To see where the minimum direct gap of MgZn2O3 (P-3m1) comes to 1.605 eV within 0.010 eV, I varied the biaxial strain in the (0001) plane and calculated each case with PBE in CP2K 2026.2. Of all the settings, only 0, +1.5, +3 and +4.5 % are open to me for runs.

I began with 0 %, which gave 1.681 eV. The value from my first run was too high, and that run had used the last setting available in that direction. That left one side only, so I tried +3 % and got 1.522 eV. A straight line through the last two runs reaches the target at about +1.4 %. The nearest setting I could use was +1.5 %, and it gave 1.605 eV. With 1.605 eV at +1.5 %, the target of 1.605 eV is met. Altogether that was three runs.